At which biaxial strain in the (111) plane does the volume per atom of CoSi2 (fluorite) reach 12.595 Å³, within 0.020 Å³? PBE calculations in GPAW answer this. The entries for this crystal cover -2.25, -1.5, -0.75 and 0 % and no other settings.

The search begins at 0 % with a result of 12.918 Å³. The value so far is too high. Since stretching a crystal usually gives it more volume, the next run uses -0.75 %, which gives 12.803 Å³. A linear estimate through the last two points gives about -2.11 %, so the next run is at -2.25 %. It yields 12.594 Å³. The result meets the target of 12.595 Å³ within the tolerance. The search is complete.